The question is which of 15 crystals of space group P3m1 has a maximum zone-centre phonon frequency without LO shift of 387.1 cm⁻¹, within 20.0 cm⁻¹. I calculate the maximum zone-centre phonon frequency without LO shift for one candidate at a time with PET-OMAD-S in UPET 0.3.1. For each candidate the bulk modulus is available from earlier calculations and is listed here.

```
candidate    bulk modulus (GPa)
Mg2BeAsP                     66
HgGeAsN                      70
GaB3As2N2                   169
Ga2SbAs                      52
Al6As5P                      70
Be5CdTe3S3                   65
Si4Ge3Sn2C3                 102
Mg2Hg2SeS3                   54
Zr2HfCN2                    234
Cu4SeS3                      88
Al3Ga3Sb5P                   52
Al2GaN3                     190
ZnBeS2                       85
YSc2In3N6                   178
Li2Ga2InAs                   47
```

Guide for the search: among crystals of space group P3m1, earlier results show that a higher bulk modulus mostly comes with a higher maximum zone-centre phonon frequency without LO shift.

I start with HgGeAsN. Its maximum zone-centre phonon frequency without LO shift comes out as 661.5 cm⁻¹.

The last value is too high. I continue with Li2Ga2InAs, whose bulk modulus of 47 GPa is lower, and get 240.8 cm⁻¹.

I estimate with a straight line through the last two results that the target lies at a bulk modulus of about 55 GPa. The nearest remaining candidate, Mg2Hg2SeS3 (54 GPa), gives 341.3 cm⁻¹.

The last value is too low. I continue with Mg2BeAsP, whose bulk modulus of 66 GPa is higher, and get 391.9 cm⁻¹.

With this crystal the target is met, and I end the search after four runs.